A value of the biaxial strain in the (001) plane is looked for at which the band gap of TiPbO4 (Cmmm) lies within 0.010 eV of 0.977 eV. The calculations are done in Quantum ESPRESSO with LDA. The choice of settings is limited, since a run can be set up only at -1.2, 0, +1.2 and +2.4 %.

At +1.2 %, the first run gives 0.810 eV. Here the result lies too low. To find out which way to go, a second run is needed, and it is made at +2.4 %. A value of 0.737 eV is obtained.

A straight line through the last two runs reaches the target at about -1.5 %. The nearest setting available is -1.2 %, where 0.975 eV is obtained. The difference from the target, 0.977 eV, is now within the tolerance, so the search can be ended.

A complete list of the runs, in the order in which they were made, is given below.

```
strain (%)  band gap (eV)
1.2                 0.810
2.4                 0.737
-1.2                0.975
```